The question here is at which biaxial strain in its plane the mean nearest-neighbour distance of NiSe (single layer) reaches 2.332 Å, within 0.001 Å. We answer it with SevenNet-0 calculations in SevenNet. Runs can only be done at the following settings: 0, +1, +2 and +4 %.

At 0 %, the first calculation gives 2.342 Å. The first run already used the setting at one end of the range, and the result came out too high. That leaves only the settings on one side, so the next run uses +1 %, which gives 2.338 Å.

A linear estimate based on the last two runs lands at about +2.5 %. The run at the nearest setting, +2 %, gives 2.335 Å. Right direction, but still short of the target. We continue to +4 % and get 2.332 Å. With that, the result is inside the tolerance and no further runs are needed.